For LaSc2AlO6 (R3), the pressure giving a lattice parameter a of 5.32 Å within 0.01 Å is located with PBE calculations in VASP 6.6.1. Computations were restricted to 0, 3, 6, 9 and 12 GPa.

The calculation at 3 GPa comes first and gives 5.40 Å. 6 GPa is chosen next because the value is too high and pressure usually shortens the lattice parameters. It gives 5.37 Å. From a straight line through the last two results, the target lies at about 11.0 GPa. We run at 12 GPa, the nearest setting available, and obtain 5.32 Å. This lies within tolerance, so the search stops after three runs.